Among 11 crystals that contain calcium, one was sought with a band gap of 3.13 eV, within 0.20 eV. The EV93 calculations, run in VASP, took one candidate at a time. The calculations started from structures that had already been relaxed with r2SCAN. For each candidate, the mean atomic mass was known beforehand:

\begin{tabular}{lr}
\hline
candidate & mean atomic mass (u) \\
\hline
Ca4Bi2O (I4/mmm) & 84.90 \\
Ca4Cl5F3 (Pm) & 32.88 \\
Ba2SrCaNb2O9 (P-3m1) & 48.81 \\
SrCa3Nb2O9 (P-3m1) & 35.84 \\
CaF2 (Pnma) & 26.02 \\
Ca8BiAs3O2 (Amm2) & 56.17 \\
Ca3Ta2O8 (R-3m) & 46.93 \\
Ca4As2O (I4/mmm) & 46.59 \\
Ca8Bi3AsO2 (Amm2) & 75.32 \\
CaLa2SiO6 (R-3) & 44.20 \\
Ca4BiAsO (Cmcm) & 65.74 \\
\hline
\end{tabular}

Among crystals that contain calcium, a higher mean atomic mass had mostly gone together with a smaller band gap in earlier results. The search made use of this.

First came CaLa2SiO6, and its band gap turned out to be 4.08 eV.

Too high, and the search moved to a higher mean atomic mass, choosing Ba2SrCaNb2O9 (48.81 u), which gave 3.16 eV.

This crystal met the target, and the search ended there.